Finding the biaxial strain in the (001) plane that gives Ba2ZrPbO6 (Fm-3m) a chosen band gap

Our task is to find the biaxial strain in the (001) plane for which the band gap of Ba2ZrPbO6 (Fm-3m) comes to 2.68 eV, allowing a deviation of 0.02 eV. The calculations are done with r2SCAN+rVV10 in VASP. Before these calculations, the structures had been relaxed with another method, PBE. Keep in mind that the search is limited to the settings -3, -2, -1 and 0 %, because runs can only be carried out at these.

At 0 %, the starting point, the calculation yields 2.41 eV. With the starting setting at one extreme and its result too low, the remaining options all lay in one direction. Following that direction, -1 % was run next and gave 2.54 eV. From a linear estimate based on the last two runs, about -2.1 % should reach the target. The closest setting available is -2 %, giving 2.68 eV. This result meets the target within the tolerance, so we stopped the search at this point.